In this example, the question is at which pressure the density of NbN (WC type) reaches 8.19 g/cm³, within 0.01 g/cm³. To answer it, we run calculations with PBE in CP2K 2026.2. Keep in mind that runs can only be done at the following settings: 0, 3, 6, 9 and 12 GPa.

As a first run, we take 0 GPa. This gives 8.11 g/cm³.

So far the value is too low. Since pressure raises the density, the next setting should lie on the side this points to, so we try 3 GPa. It gives 8.19 g/cm³. Since this lies within the tolerance, no further runs are needed.